The aim is a work function of 4.004 eV for In (bcc), within 0.020 eV, and the thickness of a film with (001) faces needed for it is determined by calculation (PBE, VASP). Calculations can be carried out only at the following settings: 5.7, 9.5, 13.3 and 17.2 Å.

A first run was made at 9.5 Å, giving 3.823 eV. The result is too low. Since one run does not show which way to go, a second run was made at 5.7 Å, giving 4.005 eV. As the target is reached within the tolerance, the search is stopped. Two runs were made in all.